This search goes through 13 crystals that contain oxygen to find one with a band gap of 0.80 eV within 0.20 eV. The calculations use r2SCAN+D3(BJ) in GPAW, one crystal at a time.

For each candidate, the formation energy is already known from previous calculations. The values are:

```
candidate    structure  formation energy (eV/atom)
ZnBeO2            P3m1                       −2.14
LiBe2BO3F2         R32                       −2.88
CdSn3O4           Pmm2                       −1.28
As2O3             Fdd2                       −1.22
MgTiO3            P4mm                       −2.98
MgGeO3            Pnma                       −2.31
MgO           wurtzite                       −2.89
Si3GeC2O4           C2                       −1.46
TiP2O6F2         P-3m1                       −2.73
ZnSn5O6             Pm                       −1.35
CuPbH12N2O6        P-1                       −0.78
TiN2O6F2         P-3m1                       −0.83
ZnCu2SnO4         P4mm                       −0.87
```

Since earlier results for crystals that contain oxygen show that a higher formation energy mostly goes with a smaller band gap, the formation energy serves as a guide in this search. We start with MgTiO3, which gives 3.42 eV. This is too high, so a crystal with a higher formation energy is next: ZnBeO2, whose formation energy is −2.14 eV/atom. It gives 2.84 eV. That is above the target, so we choose CdSn3O4, whose formation energy of −1.28 eV/atom is higher. It gives 0.00 eV. Following a straight line through the last two results, the target should lie near a formation energy of −1.52 eV/atom. The closest remaining candidate, Si3GeC2O4 at −1.46 eV/atom, gives 2.97 eV. A straight line through the last two results places the target at a formation energy of about −1.33 eV/atom. The closest remaining candidate is ZnSn5O6 (−1.35 eV/atom), which gives 0.74 eV. This is the crystal that was looked for, so the search ends here.